### Pressure as a means of setting the minimum direct gap of K2CdHgCl6 (P4/mmm)

Using VASP and r2SCAN+rVV10, a series of runs was performed on K2CdHgCl6 (P4/mmm) to locate the pressure at which its minimum direct gap equals 2.55 eV within 0.03 eV. The geometries were taken from an earlier relaxation performed with PBEsol. Calculations are available only at 0, 1.5, 3 and 4.5 GPa.

At 0 GPa, the initial calculation yields 2.20 eV. With the first run at the outermost setting and its value too low, only settings on the opposite side are left to consider. The next run, at 3 GPa, gives 2.56 eV. This result is close enough to the target, within the stated tolerance, and the search ends at this point. By interpolation between the calculated points, the value 2.55 eV corresponds to approximately 2.92 GPa.